## Strain along [111] under uniaxial stress required for a given mean nearest-neighbour distance of Cu (fcc)

Target: a mean nearest-neighbour distance of 2.513 Å for Cu (fcc), within 0.001 Å. Variable: strain along [111] under uniaxial stress. Method: PBEsol in the unnamed code. For this search, runs are limited to 0, +1, +2 and +3 %.

The first run, at 0 %, gives 2.519 Å. Because the starting setting lies at the edge of the range and its result is too high, the remaining settings all lie on one side. Of these, +1 % is run next and yields 2.513 Å. With this result inside the tolerance of the target, the search is complete.